We want to find, among 10 crystals of space group P3m1 that contain phosphorus, a crystal with an isotopically pure lattice thermal conductivity at 300 K of 59.3 W/(m K), allowing 2.0 W/(m K) either way. The isotopically pure lattice thermal conductivity at 300 K is calculated one candidate after another with PET-MAD-S 1.6 in UPET. For each candidate, the transverse speed of sound has been calculated before, and we gather these values in the table below.

```
candidate   transverse speed of sound (km/s)
In6SbAs3P2                             2.195
In3SbAsP                               2.121
Al2InAsP2                              3.161
Al3SbAsP                               3.185
AlIn2AsP2                              2.697
GaIn2P3                                2.796
Ga3SbAsP                               2.755
Al2BSbP2                               3.894
B3SbAsP                                4.678
GaIn5P6                                2.660
```

The search is guided by a trend seen in earlier results for crystals of space group P3m1 that contain phosphorus. In these, the ones with a higher transverse speed of sound mostly have a higher isotopically pure lattice thermal conductivity at 300 K as well.

The search opens with In3SbAsP, whose isotopically pure lattice thermal conductivity at 300 K is 11.7 W/(m K). That falls short, so we pick a candidate with a higher transverse speed of sound, namely Al2InAsP2 (3.161 km/s), which yields 24.7 W/(m K). This is too low, so we turn to a crystal with a higher transverse speed of sound: Al2BSbP2, whose transverse speed of sound is 3.894 km/s. It gives 63.5 W/(m K). This is too high, so we turn to a crystal with a lower transverse speed of sound: Al3SbAsP, whose transverse speed of sound is 3.185 km/s. It gives 31.7 W/(m K). We now check whether any candidate remains worth computing. The results collected so far, interpreted through the rule that guided the search, indicate that the wanted crystal has a transverse speed of sound between 3.185 km/s and 3.894 km/s. Among the untried candidates there is none with a transverse speed of sound in that range, so the search for 59.3 W/(m K) ends here after four runs. The closest value we reached was 63.5 W/(m K), belonging to Al2BSbP2.